# The strain along [001] under uniaxial stress at which ScAlN2 (C2/m) reaches a target minimum direct gap

This section records a search for the strain along [001] under uniaxial stress that brings the minimum direct gap of ScAlN2 (C2/m) to 2.829 eV, with a tolerance of 0.007 eV. All runs use HSE06 in the unnamed code. The structures used had previously been relaxed with PBEsol. Calculations are available only at the following settings: -3, -2, -1 and 0 %.

The first setting tried is 0 %, and the value there is 2.881 eV. With the first value too high at an end of the available range, all remaining settings lie on one side of it. Next comes -2 %, at which the result is 2.787 eV. On a straight line through the two latest runs, the target falls at about -1.1 %. At -1 %, the nearest setting, the value is 2.834 eV. That is close enough to 2.829 eV, and no further runs are made. In total three runs were needed.